## Finding the biaxial strain in the (100) plane that gives HfTiNb2Si4 (Pm) a chosen mean nearest-neighbour distance

The biaxial strain in the (100) plane is adjusted until the mean nearest-neighbour distance of HfTiNb2Si4 (Pm) lies within 0.0010 Å of 2.5169 Å. Each run uses PET-OMAD-S as implemented in UPET 0.3.1. Each calculation must use one of the settings -1.5, -0.75, 0, +0.75 and +1.5 %. Settings outside this list are not available.

The initial setting is 0 %. It gives 2.5079 Å.

The value obtained so far was too low. It is known that stretching a crystal usually moves its atoms apart. The next run therefore used +1.5 %, on the side this points to. It gave 2.5206 Å.

A linear estimate from the last two results points to about +1.06 %. The run at +0.75 %, the closest available setting, gives 2.5140 Å.

The target of 2.5169 Å lies between the results for +0.75 % and +1.5 %. These two settings are neighbours among those available. Neither result lies within the tolerance. The closer of the two is +0.75 %, with 2.5140 Å. A straight line between the two results reaches the target at about +1.08 %.